We search 12 crystals of space group Cm for a longitudinal speed of sound of 7.268 km/s, within 0.100 km/s, calculating one candidate at a time with SevenNet-0 in SevenNet.

We already know the mean atomic mass of every candidate, as the table shows.

```
candidate       mean atomic mass (u)
Hf3Nb3CrN7                      68.9
LuGaO3                          58.5
Sc2Al3InCu3O12                  31.8
Al2GaInSiO8                     30.4
Zn5HgTe6                       107.8
MgZnCdO3                        41.7
MoAsP                           67.3
Ge11Sn                          76.5
TaAg2Pt2                       157.4
Hf3VO8                          59.5
YSc2InO6                        39.0
TaNb2Al7Co2                     56.1
```

Among crystals of space group Cm, a higher mean atomic mass mostly goes with a lower longitudinal speed of sound, according to earlier results. This guides our next pick.

Our first choice, YSc2InO6, yields 5.918 km/s. That is too low, so we turn to a crystal with a lower mean atomic mass: Al2GaInSiO8, with 30.4 u. It gives 7.263 km/s. The result lies within the tolerance of the target, which makes this the crystal we seek.